### Searching crystals of three elements for a target refractive index at 193 nm

Here 10 crystals of three elements are searched for a refractive index at 193 nm of 2.39, within 0.04, with one candidate at a time calculated by r2SCAN+rVV10 in VASP. All structures had first been relaxed with r2SCAN.

The table below summarises the band gap of the candidates, known from earlier calculations.

```
candidate                  band gap (eV)
ScAgO2 (R-3m)                       2.49
LaTeO (Cmce)                        0.00
LaSO (Cmce)                         1.84
SnPbO3 (cubic perovskite)           2.10
Bi2TeO6 (Cmce)                      2.00
HfPbO3 (cubic perovskite)           2.88
PbTiO3 (cubic perovskite)           1.94
PbZrO3 (cubic perovskite)           2.76
AlAgO2 (R-3m)                       1.84
NbPbO3 (cubic perovskite)           0.00
```

Since earlier results for crystals of three elements show a larger band gap mostly going with a higher refractive index at 193 nm, the candidates are chosen accordingly.

For LaSO, the first candidate, the result is 2.29. The value falls short, so the choice falls on a larger band gap: Bi2TeO6 (2.00 eV) yields 2.38. Since this is within the tolerance of the target value, this crystal is the one that was looked for, found after two runs.